Locating a wanted formation energy among crystals of space group P3m1

Calculations with PBE+D3(BJ) in GPAW search 10 crystals of space group P3m1 for a formation energy of −0.48 eV/atom, within 0.03 eV/atom, one candidate at a time. The table below collects the volume per atom of every candidate, taken from earlier calculations.

```
candidate   volume per atom (Å³)
Ga2In2Se3S                26.041
NbWTe2Se2                 22.449
PtTeS                     20.030
WMoSeS3                   17.896
In2SbP                    29.836
HfWSe2S2                  20.533
TiSn4SeS9                 21.902
Pt3Te2Se3S                20.696
AuBiS2                    26.551
Bi7AsS4                   27.345
```

Earlier results for crystals of space group P3m1 show that those with a larger volume per atom mostly have a higher formation energy, and this guides the choice of the next candidate.

1. For the first candidate, HfWSe2S2, the calculation gives −0.97 eV/atom.
2. The result falls short of the target. We turn to a crystal with a larger volume per atom, AuBiS2 with 26.551 Å³, and obtain −0.01 eV/atom.
3. The linear estimate from the two latest results points to a volume per atom near 23.605 Å³. The closest remaining candidate is NbWTe2Se2, at 22.449 Å³, which yields −0.46 eV/atom.

The search therefore ends with this crystal, after three runs.